Finding the pressure that gives Zr4HfO10 (Immm) a target mean nearest-neighbour distance

Using PBEsol in the unnamed code, I searched for the pressure that gives Zr4HfO10 (Immm) a mean nearest-neighbour distance of 2.1789 Å, within 0.0020 Å. I can give results for 0, 3, 6 and 12 GPa only, since these are the settings at which runs are possible.

At 0 GPa, the first result is 2.1882 Å.

The last result was too high. Since pressure usually brings the atoms closer together, the target lies toward 3 GPa, and that run gave 2.1800 Å. That is close enough to the target of 2.1789 Å, and the search ends here.